# A target Young's modulus among crystals of space group P3m1 that contain silicon

This entry looks for a Young's modulus of 135 GPa, to within 7 GPa, among 9 crystals of space group P3m1 that contain silicon, calculating one candidate at a time with MACE-MPA-0 in MACE 0.3.16.

Earlier calculations already give the mean nearest-neighbour distance of every candidate, listed below.

```
candidate	mean nearest-neighbour distance (Å)
HgSiSbN	2.10
HgSiAsN	2.04
Hg2SiGeN4	1.93
ZnSiN2	1.80
V3Co2NiSi3	2.33
NbSi4C5	1.92
HgSiBiN	2.13
Si20SnC3	2.19
SiGePb	2.54
```

Among crystals of space group P3m1 that contain silicon, a larger mean nearest-neighbour distance has mostly gone with a lower Young's modulus in earlier results, so the choice is made with that in mind.

For HgSiAsN, the first candidate, the calculated Young's modulus is 49 GPa. The result lies below the target, so the search moves to a smaller mean nearest-neighbour distance. ZnSiN2, at 1.80 Å, gives 222 GPa. The linear estimate from the last two results is a mean nearest-neighbour distance of about 1.92 Å. Of the crystals left, NbSi4C5, at 1.92 Å, is nearest, and it gives 261 GPa. So the rule of thumb fails for NbSi4C5, whose result moved away from the target. Other factors besides mean nearest-neighbour distance are at work, and the search continues. With the value too high, Hg2SiGeN4 comes next for its larger mean nearest-neighbour distance of 1.93 Å, and it gives 135 GPa. Found it. This crystal meets the tolerance after four runs.